We look for the strain along [001] under uniaxial stress that gives AlAu2 (I4/mmm) a Fermi velocity of 11.28 ×10⁵ m/s, to within 0.03 ×10⁵ m/s. Each run is a PBEsol calculation in the unnamed plane-wave code. Each run must use one of the listed settings. These are -3, -2, -1 and 0 %.

The first run, at -1 %, gives 11.45 ×10⁵ m/s.

The result is too high. One run says nothing about direction. So -2 % is tried. The result is 11.28 ×10⁵ m/s. That is close enough to 11.28 ×10⁵ m/s. The search stops after two runs.